The strain normal to the plane of GaCuSe2 (I-42d) as a function of biaxial strain in the (110) plane

The aim is to find the biaxial strain in the (110) plane that brings the strain normal to the plane of GaCuSe2 (I-42d) to 0.534 % within 0.100 %, using r2SCAN calculations performed in VASP. The available runs are restricted to the settings -1.6, -0.8, +0.8 and +1.6 %.

The first run, at +0.8 %, gives -0.585 %. It is known that a crystal that is stretched in a plane usually gets thinner across it. With the present value too low, the appropriate next setting is -1.6 %, and it gives 1.239 %. A linear estimate from the last two runs places the target near -0.67 %. The closest setting available, -0.8 %, yields 0.596 %. The result agrees with the target of 0.534 % within the tolerance, so no further run is needed.